Target: a refractive index of 2.10, within 0.04. The candidates are 10 crystals of two elements. Their refractive index is calculated one by one with PBE+D3(BJ) in Quantum ESPRESSO 7.5. Each candidate already has a calculated band gap. The values are as follows.

| candidate | band gap (eV) |
|---|---|
| MgCl2 (R-3m) | 5.56 |
| BaCl2 (Pnma) | 5.06 |
| BeBr2 (Ibam) | 5.34 |
| AlSb (zinc blende) | 1.22 |
| CsI (rock salt) | 3.99 |
| BiI3 (P-31m) | 2.18 |
| CdCl2 (P6_3mc) | 3.54 |
| BaI2 (CdI2 type) | 3.48 |
| BaI2 (Pnma) | 3.29 |
| MgTe (zinc blende) | 2.53 |

Earlier results cover crystals of two elements. In them, a lower refractive index usually accompanies a larger band gap. That trend guides which candidate comes next.

The search starts with BaCl2. The result is 1.81. The value falls short. A smaller band gap should help. CsI has 3.99 eV and gives 1.67. Against the rule of thumb, CsI moved the value away from the target. The band gap does not settle everything. The search carries on. Going to a smaller band gap because the value is too low: MgTe, band gap 2.53 eV, result 2.36. Drawn straight through the last two results, the line meets the target near 3.08 eV in band gap. BaI2 (Pnma) comes nearest of the rest, at 3.29 eV. The value is 2.11. It matches the target of 2.10. The search stops after four runs.